### Searching crystals that contain antimony for a wanted band gap

Using B3LYP in VASP, the band gap was calculated for one candidate at a time, to find which of 11 crystals that contain antimony reaches 0.4 eV, within 0.1 eV. Be aware that the structures were not relaxed with the same method. The relaxation was done earlier with r2SCAN.

For each candidate the mean atomic mass is already known. It is listed here.

| candidate | mean atomic mass (u) |
|---|---|
| Ga6Sb5As (Cm) | 92 |
| InSb (zinc blende) | 118 |
| Ga6SbAsP4 (C222) | 62 |
| Al7Sb2As2P3 (R3m) | 48 |
| Ga4SbAs3 (Cm) | 78 |
| Ga5In3Sb8 (I-4m2) | 104 |
| Ga7InSb8 (F-43m) | 99 |
| Ga5SbAsP3 (R3m) | 64 |
| NbFeSb (half-Heusler) | 90 |
| Al6SbAsP4 (C222) | 40 |
| Al6SbAs3P2 (Cm) | 48 |

The choice is guided by earlier results for crystals that contain antimony. In these, crystals with a higher mean atomic mass mostly have a smaller band gap.

The first candidate is Ga5SbAsP3, whose band gap comes out at 0.8 eV.

That is too high, so a crystal with a higher mean atomic mass comes next: NbFeSb, with a mean atomic mass of 90 u. It gives 1.7 eV.

Contrary to the rule of thumb, NbFeSb took the value further from the target. The mean atomic mass is evidently not the only factor, so the search carries on. Since the value is too high, the next candidate should have a higher mean atomic mass. That is InSb, at 118 u, and it yields 0.4 eV.

This crystal is the one we were looking for, so the search stops here.